Which of 11 films with (11-20) faces has an ionisation energy of 5.975 eV, within 0.050 eV? The ionisation energy was calculated with LDA in CP2K, one candidate at a time. Be aware that the structures were not relaxed with the same method. The relaxation was done earlier with PBEsol. Below, each candidate is listed with its band gap as found in earlier calculations.

```
candidate	crystal structure	film	band gap (eV)
AlInSbAs(11-20)	P3m1	4.3 Å	1.661
CuH(11-20)	wurtzite	8.5 Å	0.712
InTlS2(11-20)	R-3m	5.8 Å	0.725
Al2CS(11-20)	R3m	3.4 Å	1.893
Ga2In3As2P3(11-20)	R3m	8.2 Å	1.119
Zn2TeS(11-20)	P3m1	4.0 Å	3.012
InBP2(11-20)	R3m	7.3 Å	0.551
AlInAsP(11-20)	R3m	8.2 Å	1.247
Na6BiSb(11-20)	P-6m2	5.4 Å	0.403
Zn2SeS(11-20)	R3m	3.9 Å	2.674
Zn5Te3S2(11-20)	R3m	6.1 Å	1.718
```

Among films with (11-20) faces, a larger band gap has mostly gone with a higher ionisation energy in earlier results, and the search uses this.

A first calculation for AlInAsP(11-20) yields an ionisation energy of 5.455 eV.

The result lies below the target. We therefore moved to a larger band gap and tried Zn5Te3S2(11-20) (1.718 eV), which gives 5.570 eV.

Below the target, so the search turns to a larger band gap. For Al2CS(11-20), with a band gap of 1.893 eV, the result is 4.834 eV.

The result for Al2CS(11-20) moved away from the target, against the rule of thumb, so the band gap is not all that matters. The search continues. Since the value is too low, the next candidate should have a larger band gap. That is Zn2TeS(11-20), at 3.012 eV, and it yields 5.960 eV.

That matches the target of 5.975 eV, and the search ends with this crystal.